Goal of this search: a band gap of 0.53 eV for GeSnO4 (Pmn2_1), with a tolerance of 0.01 eV. The setting varied is strain along [100] under uniaxial stress. Calculations use revPBE+D3 in SIESTA 5.4.2. Before these calculations, the crystal structures had been relaxed with another method, PBE. Only a limited set of settings is available. It consists of 0, +0.5, +1 and +1.5 %.

First try: 0 %. This gives 0.64 eV. Because the first run sat at the end of the range and came out too high, only one side can be searched. +0.5 % is tried next. It yields 0.61 eV.

Next comes a linear estimate. The last two runs point to about +1.83 %. At +1.5 %, the closest setting, the result is 0.54 eV. Close enough. The target of 0.53 eV is reached, and the search ends after three runs.